At what shear strain between [100] and [010] does Ba2HfTiO6 (Pmm2) attain a minimum direct gap of 2.710 eV, to within 0.010 eV? Calculations with PBE in Quantum ESPRESSO are used to answer this. Within this study, a crystal can be evaluated at 0, +1.5, +3 and +4.5 % only.

The first run, at 0 %, gives 2.822 eV.

The initial calculation was made at an extreme setting and produced a value above the target. This leaves only settings on one side, and the search proceeds to +3 %, for which the result is 2.745 eV.

Drawing a straight line through the two most recent points, one expects the target at roughly +4.4 %. The run at +4.5 %, the nearest available setting, gives 2.683 eV.

The settings +3 % and +4.5 % are neighbours, and the target of 2.710 eV lies between their results, but neither result is within the tolerance. The closer of the two is +4.5 %, with 2.683 eV. A linear interpolation between them reaches the target at about +3.8 %.